Identification of a crystal with a specified band gap among crystals that contain gallium

This section describes a search among 11 crystals that contain gallium for a band gap of 1.1 eV, with a tolerance of 0.1 eV. Calculations are performed with LAK in VASP, one candidate at a time. The following table lists the mean nearest-neighbour distance of every candidate, as known from earlier calculations.

```
candidate	structure	mean nearest-neighbour distance (Å)
Ga4InN5	I-4m2	2.00
ZrGa3Ir4	Im-3m	2.71
AlGaPN	P3m1	2.08
Li8Al3GaRh4	P-43m	2.58
GaBAs2	P-4m2	2.24
Al3Ga2InP6	P31m	2.40
GaBPN	Pmc2_1	1.81
AlGaCdSe4	I-4	2.46
GaAgSeS	I2_12_12_1	2.43
VGa	P4/mmm	2.67
Al3GaSb3P	Cm	2.55
```

The choice of candidates is guided by earlier results for crystals that contain gallium, in which a larger mean nearest-neighbour distance mostly goes with a smaller band gap. The search starts with AlGaPN, which gives 0.2 eV. A smaller mean nearest-neighbour distance is sought in the next candidate because the last result lies below the target. This leads to GaBPN, with 1.81 Å, which gives 1.1 eV. The search ends here, since this crystal reaches the target of 1.1 eV within the tolerance after two runs.